Calculations with PBE in VASP are used to find which of 11 crystals that contain mercury has a band gap of 1.5 eV. Candidates are taken one by one, and a deviation of up to 0.1 eV is accepted. The structures were relaxed with a different method, PBEsol, before these calculations. The mean atomic mass of every candidate is known beforehand:

```json
[
  {"candidate": "Zn2Hg2Te3S", "structure": "Pmm2", "mean atomic mass (u)": 118},
  {"candidate": "BaHg2Si2Se7", "structure": "Pc", "mean atomic mass (u)": 96},
  {"candidate": "HgPb3Te3Se", "structure": "R3m", "mean atomic mass (u)": 160},
  {"candidate": "HgSO4", "structure": "Pmn2_1", "mean atomic mass (u)": 49},
  {"candidate": "CaHgF4", "structure": "Cmmm", "mean atomic mass (u)": 53},
  {"candidate": "CdHgTeSe", "structure": "R3m", "mean atomic mass (u)": 130},
  {"candidate": "La3Sc3Hg2C2", "structure": "P-4m2", "mean atomic mass (u)": 98},
  {"candidate": "Li4Hg2SiGeO8", "structure": "Pm", "mean atomic mass (u)": 41},
  {"candidate": "Mn2ZnHgSb4", "structure": "P-3m1", "mean atomic mass (u)": 108},
  {"candidate": "MnHg2Sn2", "structure": "Fmmm", "mean atomic mass (u)": 139},
  {"candidate": "Cu6Hg3As4S12", "structure": "R3", "mean atomic mass (u)": 67}
]
```

Previous results for crystals that contain mercury suggest a link: a higher mean atomic mass mostly comes with a smaller band gap. The choice of candidates follows this.

For a start, MnHg2Sn2 is taken. Its band gap is 0.0 eV. Since the value is too low, Cu6Hg3As4S12 is chosen next for its lower mean atomic mass, 67 u. It gives 0.4 eV. Too low. The search moves to a lower mean atomic mass and takes Li4Hg2SiGeO8 (41 u). Its result is 1.5 eV. This crystal is the one that was looked for, and the search ends after three runs.